**Choice of the biaxial strain in the (0001) plane for a prescribed in-plane stress of SiSnC2 (P3m1)**

Calculations with PBE (GPAW) are used to find the biaxial strain in the (0001) plane that brings the in-plane stress of SiSnC2 (P3m1) to 6.064 GPa, within 0.600 GPa. Calculations are available only at the following settings: -1.6, -0.8, +0.8 and +1.6 %.

Starting at −1.6 %, the calculation returns −6.660 GPa.

The current value is too low. Since more stretching needs more tensile stress, the next run uses +0.8 % and gives 3.007 GPa.

A straight line through the last two runs reaches the target at about +1.56 %. The nearest available setting, +1.6 %, gives 5.811 GPa.

This meets the target of 6.064 GPa within tolerance, and the search stops.